# Finding a crystal with a target ionisation energy among films with (11-20) faces that contain phosphorus

I ask which of 17 films with (11-20) faces that contain phosphorus has an ionisation energy of 4.2 eV, within 0.1 eV, and calculate the ionisation energy one candidate at a time with r2SCAN in the unnamed code. The table gives the mean nearest-neighbour distance of every candidate, as obtained in earlier calculations.

```
candidate           crystal structure                    film  mean nearest-neighbour distance (Å)
Sc2BiP(11-20)                P6_3/mmc                   5.7 Å                                2.649
AlGa3InP5(11-20)                  R3m                   7.8 Å                                2.352
K4ZnP2(11-20)                    R-3m                   5.7 Å                                2.726
CsCd4P3(11-20)                   R-3m                   8.7 Å                                2.692
Cs4CdAsP(11-20)                   R3m                  15.5 Å                                3.083
Al4GaAsP4(11-20)                  R3m                   7.8 Å                                2.341
In3P2N(11-20)                    P3m1                   3.9 Å                                2.277
Al2PN(11-20)                     P3m1                   7.0 Å                                1.956
NaSnP(11-20)                   P6_3mc                   7.9 Å                                2.643
MgZnCdP2(11-20)                     –  8 Å, Cd at the surface                                2.496
InBPN(11-20)                     P3m1                   5.1 Å                                1.738
Al4PN3(11-20)                    P3m1                   8.2 Å                                1.901
Ga2In3As3P2(11-20)                R3m                   6.2 Å                                2.469
Al3GaP2N2(11-20)                 P3m1                   8.7 Å                                2.030
BP(11-20)                    wurtzite                   6.3 Å                                1.892
In5AsP4(11-20)                    R3m                   6.4 Å                                2.545
InP(11-20)                   wurtzite                   6.3 Å                                2.527
```

Among films with (11-20) faces that contain phosphorus, a larger mean nearest-neighbour distance has mostly gone with a lower ionisation energy in earlier results, and I rely on this to choose among the candidates.

For the first candidate, AlGa3InP5(11-20), the calculation gives 5.7 eV. With the result above the target, I move to CsCd4P3(11-20), whose mean nearest-neighbour distance of 2.692 Å is larger. The calculation gives 4.2 eV. I therefore take this crystal as the one I was looking for, since its result meets the target within the tolerance. In total I made two runs.